For ZrB2 (P6/mmm), the linear thermal expansion coefficient at 300 K should come to 4.62 ×10⁻⁶/K, within 0.05 ×10⁻⁶/K. Calculations with PBEsol in VASP determine the share of Zr replaced by Sc needed. Calculations are available only at the following settings: 0, 33.3, 66.7 and 100 %.

Starting at 100 %, the run gives 5.60 ×10⁻⁶/K.

Starting at an extreme setting gave a value above the target. The remaining candidates therefore all lie on one side, and 66.7 % is tried next. The result is 5.24 ×10⁻⁶/K.

The last two runs, joined by a straight line, point to about 9 %. The run at 0 %, the nearest setting, gives 4.65 ×10⁻⁶/K.

This lies within the tolerance of the target, so the search ends after three runs.